At which strain along [100] under uniaxial stress does the uniaxial stress of FeNi2Pt (Pmma) reach 2.81 GPa, within 0.60 GPa? We answer this with calculations using PET-OMat-S in UPET. For this question, the runs are limited to -2.4, -1.2, +1.2 and +2.4 %. Other settings cannot be computed here.

For a start, we try −1.2 %, which gives −3.33 GPa.
Our result is too low, so we need to move the setting. We know that more stretching needs more tensile stress. That points us to +1.2 %, which gives 2.91 GPa.
Good, that lies within the tolerance of the target value. The search ends here.